## Target band gap of MoS2 (single layer): search over strain along a shortest lattice vector under uniaxial stress

At which strain along a shortest lattice vector under uniaxial stress does the band gap of MoS2 (single layer) reach 2.273 eV, within 0.009 eV? Calculations with HSE06 in VASP answer this. Geometries come from a prior relaxation with PBEsol. Calculations can be run at 0, +0.75, +1.5 and +3 % only.

The search starts at +3 %, with a result of 2.141 eV.

The result of the first run, made at an end of the range, is too low. Only settings on one side are left, and +0.75 % comes next, giving 2.273 eV. Result at +0.75 %: 2.273 eV. This meets the target of 2.273 eV.